Which of 12 crystals with the Heusler structure has a Debye temperature of 421.25 K, within 10.00 K? Candidates are calculated one by one, using PBEsol in the unnamed code. The following table gives the known mean atomic mass for every candidate.

```
candidate  mean atomic mass (u)
Al2NiRu                    53.4
TaNbW2                    160.4
Al2CoRu                    53.5
InFeCo2                    72.1
GaFeCo2                    60.9
AlFeCo2                    50.2
TmInAu2                   169.4
FeRu2Sn                    94.2
TiAlNi2                    48.1
TiMnRh2                    77.2
Al2NiCu                    44.1
TiTaW2                    149.1
```

In crystals with the Heusler structure, earlier calculations show the Debye temperature tending to be lower when the mean atomic mass is higher. Candidates are chosen with this in mind. Starting with AlFeCo2, the Debye temperature comes out at 568.34 K. Since the value is too high, the search moves to a higher mean atomic mass and takes FeRu2Sn (94.2 u), which yields 408.75 K. The straight line through the two latest results meets the target at a mean atomic mass of about 90.8 u. Among the remaining crystals TiMnRh2, with 77.2 u, is closest, and its result is 415.35 K. This is the crystal sought, and the search ends after three runs.